### Screening films with (11-20) faces for a chosen electron affinity

Here is a search problem. Which of these 9 films with (11-20) faces has an electron affinity of 4.559 eV to within 0.070 eV? We answer it with VASP at the r2SCAN level, one candidate after another. The atomic positions and cell shapes were taken from a relaxation with PBEsol. Here is the band gap of each candidate, taken from earlier calculations.

| candidate | crystal structure | film | band gap (eV) |
|---|---|---|---|
| LiScTe2(11-20) | R3m | 9.2 Å | 1.08 |
| Li3AgPCl(11-20) | R3m | 14.2 Å | 1.84 |
| MgTe(11-20) | wurtzite | 16.0 Å | 3.28 |
| AlGaSbAs(11-20) | P3m1 | 8.4 Å | 1.42 |
| GeTe(11-20) | R3m | 10.4 Å | 0.62 |
| Ga2AsP(11-20) | R3m | 5.9 Å | 0.49 |
| TiSiC2(11-20) | P3m1 | 4.9 Å | 0.61 |
| CoAgO2(11-20) | R-3m | 7.1 Å | 0.15 |
| B2PN(11-20) | R3m | 7.2 Å | 0.44 |

To choose the next candidate, we use a trend from earlier results for films with (11-20) faces: where the band gap is larger, the electron affinity is mostly smaller. We start with Li3AgPCl(11-20), which gives 2.619 eV. Being below the target, the result points to a smaller band gap. For CoAgO2(11-20) (band gap 0.15 eV), the calculation gave 4.566 eV. This crystal fits the target, and the search is done.